It is to be determined at which strain along [001] under uniaxial stress a volume per atom of 12.163 Å³ ± 0.005 Å³ is obtained for Ni3Pd (C2/m). MACE-MPA-0 calculations are run in MACE for this. No settings other than 0, +0.8, +1.6 and +2.4 % are accessible for the runs.

At 0 %, a value of 12.121 Å³ is found in the first run. Because stretching a crystal usually gives it more volume, a value that is too low indicates on which side the next setting should lie. The setting +0.8 % was taken and yielded 12.146 Å³.

About +1.34 % is obtained as a linear estimate from the last two runs. +1.6 % is the nearest setting available, and 12.172 Å³ is found there. The search ends without a setting inside the tolerance. Of the two neighbouring settings +0.8 % and +1.6 %, whose results enclose the target of 12.163 Å³, the closer one is +1.6 %, at 12.172 Å³. Linear interpolation between them places 12.163 Å³ at about +1.32 %.